We looked for the pressure at which the lattice parameter c of Zr2HfTiSe8 (R3m) comes to 34.43 Å, give or take 0.06 Å. All runs were done with PBEsol in VASP 6.6.1. The available runs cover 0, 2, 4 and 6 GPa, and nothing in between or beyond.

A first calculation at 0 GPa comes out at 35.65 Å. So far the result is too high. We know that pressure usually shortens the lattice parameters, so the search moves to 2 GPa. That run gives 35.16 Å. Since the last step helped but not enough, we push on to 4 GPa, which gives 34.77 Å. The last two points, joined by a straight line, hit the target at about 5.7 GPa. At 6 GPa, the nearest setting on offer, the result is 34.43 Å. That is within the tolerance, so the search stops here.